This search goes through 10 crystals of two elements, calculating the density of each in turn with SevenNet-0 in SevenNet, until one reaches 8.16 g/cm³ within 0.40 g/cm³. The table below lists the mean atomic mass of each candidate, which is already known.

| candidate | mean atomic mass (u) |
|---|---|
| CoCu7 (P-6m2) | 63 |
| MoN (P6_3/mmc) | 55 |
| FeNi (WC type) | 57 |
| TiAu2 (I4/mmm) | 147 |
| NbW (Cmmm) | 138 |
| SiGe (Ama2) | 50 |
| Al2Ru (I4/mmm) | 52 |
| Al2Ni (CdI2 type) | 38 |
| Al3Cu2 (R-3m) | 42 |
| Fe13Si3 (Pm-3m) | 51 |

Among crystals of two elements, earlier results show that a higher mean atomic mass mostly goes with a higher density, and the choice follows this.

First up: Al2Ni, with a density of 4.52 g/cm³.

With the value too low, CoCu7 is tried next for its higher mean atomic mass of 63 u. Result: 8.16 g/cm³.

That matches the target of 8.16 g/cm³, so this is the crystal the search was looking for. Total: two runs.